**Finding the biaxial strain in the (001) plane at which Si2SnO6 (C2) reaches a target strain normal to the plane**

The task is to find the biaxial strain in the (001) plane at which Si2SnO6 (C2) has a strain normal to the plane of -0.141 %, to within 0.030 %. Each run uses rigid-ion Morse in LAMMPS 22 Jul 2025. Runs can only be done at -1.6, -0.8, +0.8 and +1.6 %. Nothing in between is available.

At -0.8 %, the first calculation yields 0.122 %.

The value so far is too high. Since a crystal that is stretched in a plane usually gets thinner across it, the next run moves to +1.6 %, which gives -0.305 %.

The linear estimate from the last two runs puts the target near +0.68 %. We run at +0.8 %, the closest setting, and obtain -0.150 %.

The target of -0.141 % is met within the tolerance, and the search finishes after three runs.